# Finding the pressure that gives NaAlSi (P4/nmm) a target elastic constant C11

This search asks at which pressure the elastic constant C11 of NaAlSi (P4/nmm) reaches 115 GPa, within 2 GPa. PET-OMAD-S calculations in UPET 0.3.1 answer it. The data set contains runs at 0, 2, 4 and 6 GPa only.

The first run, at 2 GPa, gives 91 GPa. That is too low, and one run does not show which way to go, so a second run follows at 0 GPa. It gives 77 GPa.

A straight line through the two latest runs hits the target at roughly 5.4 GPa. At 6 GPa, the nearest available setting, the result is 115 GPa. The result is close enough to the target, and no further run is needed.